Goal: pick, from 15 crystals that contain cobalt, a crystal with a longitudinal speed of sound of 4.77 km/s within 0.05 km/s. The longitudinal speed of sound comes from EAM runs in LAMMPS, one candidate at a time.

The table below lists the volume per atom of each candidate from earlier calculations.

```
candidate   structure  volume per atom (Å³)
FeCoNi9Pt        P3m1                 11.06
FeCo6Pt7         C2/m                 12.87
Fe9CoPdPt          Pm                 11.78
Ti7CoCu8         Pmm2                 14.45
FeCo             Cmmm                 11.35
Fe4Co3Ni       I4/mmm                 11.41
Fe3CoNiPt        Amm2                 11.61
FeCo2Pd2          R3m                 12.89
CoCu          WC type                 11.49
Co4Ag3Pd         R-3m                 13.99
Fe3CoPt3           Cm                 12.43
FeCo6Pt7       P4/mmm                 12.87
FeCo3      Cu3Au type                 11.26
CoAg2       CdI2 type                 15.19
FeCo2Pt          Pmm2                 11.60
```

Earlier results show a trend within crystals that contain cobalt. A larger volume per atom mostly comes with a lower longitudinal speed of sound, which points to the next candidate. Starting with Co4Ag3Pd, we obtain 4.92 km/s. That is too high, so the next candidate has a larger volume per atom: Ti7CoCu8, at 14.45 Å³. It gives 4.76 km/s. This crystal meets the target of 4.77 km/s, so the search ends after two runs.